Target: density of MnNiSi (P6_3/mmc) equal to 7.17 g/cm³, tolerance 0.01 g/cm³. Variable: pressure. Method: PBEsol. Program: the unnamed code. Runs are available only at the following settings: 0, 1.5, 3 and 6 GPa.

The first run is made at 0 GPa and gives 7.07 g/cm³. As pressure raises the density, a value that is too low indicates on which side to continue. The next run uses 1.5 GPa and yields 7.12 g/cm³. Assuming a linear dependence between the last two runs gives 3.0 GPa. The closest setting available, 3 GPa, yields 7.17 g/cm³. The search is terminated: the tolerance is satisfied after three runs.